Matching a target minimum direct gap across crystals that contain aluminium

We search 10 crystals that contain aluminium for a minimum direct gap of 4.800 eV within 0.100 eV, calculating each candidate separately with HSEsol in the unnamed code. We take the crystal structures from relaxations carried out with PBEsol. The mean atomic mass is available in advance for every candidate and appears in the table below.

```
candidate   structure  mean atomic mass (u)
Al2GaInN4         I-4                    37
YAlSi2O7           C2                    26
Al4SbAsP2         R3m                    46
Ba2NbAlO6      P4/mmm                    49
LaAlO3           P3m1                    43
Al2GaInBN5        R3m                    32
GaAlP2            R3m                    40
AlGaO3           R-3c                    29
LuAlBi2O6      P4/mmm                    72
Ba2NbAlO6       Fm-3m                    49
```

For crystals that contain aluminium, earlier results link a higher mean atomic mass to a smaller minimum direct gap in most cases, and the choice of the next candidate follows this trend.

We start with Ba2NbAlO6 (Fm-3m), whose minimum direct gap comes out as 4.509 eV. That is too low, so the next candidate has a lower mean atomic mass: Al4SbAsP2, at 46 u. It gives 1.360 eV. The rule of thumb fails for Al4SbAsP2, whose result moves away from the target. Other factors besides the mean atomic mass matter. To raise the value, the next candidate is YAlSi2O7, with a lower mean atomic mass of 26 u. It gives 6.635 eV. A linear estimate through the last two results gives a mean atomic mass of about 33 u for the target. Al2GaInBN5, at 32 u, comes closest among those left and yields 2.212 eV. The last two results, joined by a straight line, point to a mean atomic mass of about 28 u. Of the candidates left, AlGaO3 lies closest with 29 u. It gives 4.731 eV. This crystal reaches the target of 4.800 eV within the tolerance, and the search stops.